The aim here is to find the biaxial strain in the (11-20) plane at which SiO2 (P6_222) has a band gap of 6.385 eV, within 0.003 eV. The band gap was calculated with r2SCAN in GPAW 26.7.0. Only the settings -2, -1, 0, +1 and +2 % are accessible in these calculations.

At 0 %, the first calculation yields 6.350 eV.

This falls short of the target. A second run, at +1 %, is needed to see which way the value moves, and it gives 6.287 eV.

The linear estimate based on the last two runs is about -0.6 %. At -1 %, the nearest setting available, the result is 6.385 eV.

This is within the tolerance of the target, and the search ends here.